Target: a defect formation energy of 4.610 eV, within 0.200 eV. Candidates: 13 point defects in crystals that contain cadmium. Method: PBEsol in Quantum ESPRESSO, one candidate per run. Earlier calculations give the outward shift of the neighbours of each candidate:

```
candidate   crystal structure                                               defect  mean outward shift of neighbours (Å)
ZnCdSeS                   R3m                         Cd vacancy, cell of 27 atoms                                 −0.20
ZnCd3S4                    Cm            S vacancy (site 1 of 4), cell of 31 atoms                                 −0.05
Cd2SeS                  P-4m2                   S-on-Se antisite, cell of 32 atoms                                 −0.09
ZnCdO2                    R3m                         Cd vacancy, cell of 27 atoms                                  0.02
Cd2HgS3                  P3m1            S vacancy (site 2 of 6), cell of 35 atoms                                 −0.33
CaHfCd6                P4/mmm           Cd vacancy (site 1 of 2), cell of 31 atoms                                  0.01
Zn2Cd2SeS3                 Pm            S vacancy (site 1 of 3), cell of 31 atoms                                 −0.30
ZnCd2Te3                I-4m2                  Te-on-Zn antisite, cell of 30 atoms                                  0.33
CdNiO2                   R-3m                          O vacancy, cell of 31 atoms                                 −0.09
CdSiAs2                   R3m                         Si vacancy, cell of 27 atoms                                 −0.47
CaCdF4                   R-3m  F vacancy (next to 3 Ca and 1 Cd), cell of 23 atoms                                  0.09
MgZn2Cd3O6               P3m1            O vacancy (site 5 of 6), cell of 35 atoms                                 −0.31
CdTe                 wurtzite                         Te vacancy, cell of 35 atoms                                 −0.36
```

For point defects in crystals that contain cadmium, earlier results show outward shift of the neighbours and defect formation energy mostly rising together. A larger outward shift of the neighbours therefore points to a higher defect formation energy. The first candidate is the S vacancy in ZnCd3S4, with a defect formation energy of 2.764 eV. This is too low, so the next candidate has a larger outward shift of the neighbours: the F vacancy in CaCdF4, at 0.09 Å. It gives 5.210 eV. A straight line through the last two results puts the target at an outward shift of the neighbours of about 0.06 Å. Of the remaining candidates, the Cd vacancy in ZnCdO2 comes nearest, at 0.02 Å, and gives 4.622 eV. The search ends here. This crystal meets the target of 4.610 eV.